Goal: pick, from 14 point defects in crystals that contain bismuth, a crystal with a maximum gap near the Fermi level of 0.935 eV within 0.090 eV. The maximum gap near the Fermi level comes from r2SCAN+D3(BJ) runs in the unnamed plane-wave code, one candidate at a time.

We already know the change in volume per atom of each candidate from earlier calculations, listed here.

| candidate | crystal structure | defect | change in volume (%) |
|---|---|---|---|
| GaBiTeO6 | P312 | Zn-doped, cell of 54 atoms | -0.307 |
| Bi3SbTe6 | R3m | 11.1% Sn | -0.654 |
| Bi2Sb4Te9 | Cm | P-doped, cell of 30 atoms | -2.230 |
| SrBi2O6 | P-31m | S-doped, cell of 27 atoms | 3.178 |
| Bi3SbTe5Se | R3m | As-doped, cell of 40 atoms | -1.392 |
| BiTeF | P6_3mc | I-doped, cell of 24 atoms | 0.353 |
| Hg3Bi2S2Cl8 | C2/m | 16.7% Pb | -0.049 |
| Bi3SbTe3Se3 | Cm | Pb-doped, cell of 30 atoms | -0.816 |
| Bi2Se3 | R-3m | Ga-doped, cell of 35 atoms | -0.057 |
| Bi3Sb3Te5Se4 | P1 | P-doped, cell of 30 atoms | -1.741 |
| Bi2Te2S | R-3m | P-doped, cell of 35 atoms | -2.169 |
| TaBiO4 | P-1 | Se-doped, cell of 24 atoms | 5.356 |
| BiSb3Te6 | P1 | As-doped, cell of 30 atoms | -2.288 |
| GeBiTe3 | P-31m | Sn-doped, cell of 30 atoms | -1.787 |

Earlier results show a trend within point defects in crystals that contain bismuth. A larger change in volume per atom mostly comes with a larger maximum gap near the Fermi level, which points to the next candidate.

1. We start with Pb-doped Bi3SbTe3Se3, which gives 0.443 eV.
2. That is too low, so the next candidate has a larger change in volume per atom: I-doped BiTeF, at 0.353 %. It gives 1.215 eV.
3. The linear estimate from the last two results points to a change in volume per atom near -0.071 %. We take Ga-doped Bi2Se3 (-0.057 %), the nearest of those left, and get 0.967 eV.

The result lies within the tolerance, so this is the crystal we look for, found after three runs.